Screening crystals of four elements by their bulk modulus

Calculations with PBEsol in VASP are used to identify which of 11 crystals of four elements reaches a bulk modulus of 78.91 GPa, within 4.00 GPa, by taking the candidates one at a time.

Earlier calculations give the mean nearest-neighbour distance of each candidate, and these values are listed in the table below.

| candidate | structure | mean nearest-neighbour distance (Å) |
|---|---|---|
| ZnGeSn2O6 | R3 | 2.0712 |
| Cs2CdPbI6 | Fm-3m | 3.2279 |
| GaInCu2O4 | P2/m | 1.8921 |
| KTiCuN2 | P-4m2 | 2.1643 |
| CaMgGe2O6 | R-3 | 1.9413 |
| Cd4TeSeS2 | Pm | 2.5756 |
| MgZr2P3Cl | P4/mmm | 2.5872 |
| AlGa3Sb3P | Pm | 2.5101 |
| AlGa3SbP3 | R3m | 2.4126 |
| Ga2InSbAs2 | Imm2 | 2.5171 |
| Zn2HgTeSe2 | P3m1 | 2.4962 |

In earlier results for crystals of four elements, a larger mean nearest-neighbour distance has mostly been accompanied by a lower bulk modulus. We use this trend to decide which of the candidates to examine. Taking AlGa3Sb3P first, we obtain 57.16 GPa. Because the last value is too low, the next candidate should have a smaller mean nearest-neighbour distance. AlGa3SbP3, at 2.4126 Å, is chosen and yields 74.14 GPa. Being below the target, the result points toward a smaller mean nearest-neighbour distance, so we calculate KTiCuN2 (2.1643 Å) and find 80.45 GPa. This crystal is therefore the one the search was looking for.